Finding the biaxial strain in the (110) plane that gives AlAgTe2 (I-42d) the desired density

The aim here is to find the biaxial strain in the (110) plane at which the density of AlAgTe2 (I-42d) reaches 5.198 g/cm³ within 0.009 g/cm³, using r2SCAN calculations in the unnamed code. Runs are available at -1.6, -0.8, 0, +0.8 and +1.6 % and at no other settings, which means the setting in question can only be one of these.

Starting at 0 %, the calculation gives 5.269 g/cm³. It is known that stretching a crystal usually lowers its density. With the current value too high, this pointed the search toward +1.6 %, and the run there gave 5.176 g/cm³. With the target enclosed by the runs at 0 % and +1.6 %, the calculation is repeated at +0.8 %, in between, yielding 5.223 g/cm³. Although 5.198 g/cm³ falls between the results of the adjacent settings +0.8 % and +1.6 %, neither lies within the tolerance, so the search ends without a match. The best available setting is +1.6 %, giving 5.176 g/cm³, and interpolating linearly between the two results gives about +1.23 %.